I wanted to find which of 12 crystals of space group C2/m has a minimum direct gap of 0.8 eV, within 0.1 eV, calculating the minimum direct gap for one candidate at a time with PBEsol in SIESTA. Structural relaxation was done separately, with PBE, before these runs. Known mean atomic mass of the candidates:

| candidate | mean atomic mass (u) |
|---|---|
| ZrTiO4 | 34 |
| HfPt2SnS8 | 79 |
| TiPt2SnS8 | 68 |
| Zn2P2O7 | 28 |
| ZnSnO3 | 46 |
| HfTiO4 | 48 |
| ScInN2 | 47 |
| ZrHfO4 | 56 |
| ZrPt2SnS8 | 71 |
| Ca4TeCI2 | 69 |
| Y4NbBi2SbO14 | 55 |
| In2Si2O7 | 36 |

For crystals of space group C2/m, earlier results show that a higher mean atomic mass mostly goes with a smaller minimum direct gap, and I choose the next candidate on that basis.

I began with In2Si2O7, whose minimum direct gap I calculated as 2.5 eV. The result is above the target. Next came ZrHfO4, with a higher mean atomic mass of 56 u, which gave 3.5 eV. Against the rule of thumb, ZrHfO4 moved away from the target. Since the mean atomic mass does not decide everything, I carried on. Since the value exceeds the target, I took HfPt2SnS8, whose mean atomic mass is higher at 79 u. The result was 0.9 eV. With this result inside the tolerance, I have found the crystal, after three runs.